Goal: a mean nearest-neighbour distance of 2.5031 Å (within 0.0080 Å) for KF (rock salt), reached by changing the pressure. Calculations were done with PET-OMAD-S in UPET. Calculations could be set up at 0, 3, 6 and 9 GPa and at no other settings.

The first run, at 3 GPa, gave 2.5868 Å. Because pressure usually brings the atoms closer together and the last result was too high, the next setting followed directly: 9 GPa. Its run gave 2.5005 Å. This was close enough to 2.5031 Å, which ended the search after two runs. An interpolation between the runs gave about 8.82 GPa as the setting for exactly 2.5031 Å.